Among 14 selenium vacancies in crystals that contain sulfur, we searched for one with a defect formation energy of 2.2 eV to within 0.1 eV. Each candidate was calculated in turn with PBEsol as implemented in GPAW.

The following table reports, for each candidate, the outward shift of the neighbours obtained in earlier calculations.

| candidate | crystal structure | defect | mean outward shift of neighbours (Å) |
|---|---|---|---|
| SnPb3TeSe2S | Pmmm | Se vacancy, cell of 31 atoms | −0.1 |
| Cd3Se2S | P3m1 | Se vacancy (site 1 of 4), cell of 35 atoms | −0.5 |
| Ga2SeS | – | Se vacancy, sheet, cell of 31 atoms | −0.3 |
| Ga6Te2Se3S | – | Se vacancy (site 2 of 2), sheet, cell of 35 atoms | −0.3 |
| Sn4Se3S5 | Cm | Se vacancy (site 2 of 3), cell of 23 atoms | 0.0 |
| Zn2SeS | P3m1 | Se vacancy (site 2 of 3), cell of 35 atoms | −0.3 |
| GaInSeS | – | Se vacancy, sheet, cell of 35 atoms | −0.3 |
| Ge3TeSeS | P3m1 | Se vacancy, cell of 23 atoms | −0.2 |
| GeSeS | – | Se vacancy, sheet, cell of 35 atoms | 0.3 |
| ZrSnSe2S2 | Cc | Se vacancy (next to 2 Sn and 1 Zr), cell of 23 atoms | 0.2 |
| Mg4TeSeS2 | Cmmm | Se vacancy, cell of 31 atoms | −0.1 |
| InCuSeS | Pmm2 | Se vacancy, cell of 31 atoms | 0.0 |
| Mn2SeS | R-3m | Se vacancy, cell of 27 atoms | 0.4 |
| Al2SeS | – | Se vacancy, sheet, cell of 35 atoms | −0.3 |

Earlier results for selenium vacancies in crystals that contain sulfur show that those with a larger outward shift of the neighbours mostly have a lower defect formation energy. This trend guides the choice of candidates.

1. The first candidate was the Se vacancy in Cd3Se2S, with a defect formation energy of 2.6 eV.
2. To lower the result, the next candidate needed a larger outward shift of the neighbours. The Se vacancy in Ga2SeS, with −0.3 Å, gave 2.7 eV.
3. With the Se vacancy in Ga2SeS, the result moved away from the target. This shows that the outward shift of the neighbours is not the whole story. With the result above the target, we turned to the Se vacancy in Ge3TeSeS, whose outward shift of the neighbours of −0.2 Å is larger. It yielded 2.2 eV.

It is therefore the crystal that was looked for. The search required three runs.